**Search over biaxial strain in the (001) plane for a set density in Nb4CN2 (I4/mmm)**

This search looks for the biaxial strain in the (001) plane giving Nb4CN2 (I4/mmm) a density of 8.033 g/cm³, with a tolerance of 0.020 g/cm³. Each run is a PBE calculation in VASP 6.6.1. We can run at -1.5, -0.75, 0, +0.75 and +1.5 % and at no other settings.

First run at 0 %: 7.993 g/cm³.

Because stretching a crystal usually lowers its density, and the current value is too low, −0.75 % is the setting to try next. It gives 8.083 g/cm³. Search ends without a match. The target of 8.033 g/cm³ falls between the results for −0.75 % and 0 %, adjacent settings, and both miss by more than the tolerance. Best available: 0 %, giving 7.993 g/cm³. Linear interpolation puts the target at roughly −0.33 %.